**Choosing the pressure that gives ZrHf2TiO8 (R3m) a target density**

The pressure is varied until the density of ZrHf2TiO8 (R3m) lies within 0.010 g/cm³ of 8.392 g/cm³. The density is obtained with r2SCAN in the unnamed code. Only the settings 0, 2, 4, 6 and 8 GPa are available for calculation.

A first calculation at 0 GPa gives 8.267 g/cm³. The last result was too low. The relevant physical fact is that pressure raises the density. Accordingly, 2 GPa was chosen next. This run gave 8.329 g/cm³.

A straight line through the last two runs reaches the target at about 4.0 GPa. The nearest available setting is 4 GPa, which gives 8.389 g/cm³. This is within the tolerance. The search is complete.

The runs described above are summarized below in the order in which they were performed.

```
pressure (GPa)  density (g/cm³)
0                         8.267
2                         8.329
4                         8.389
```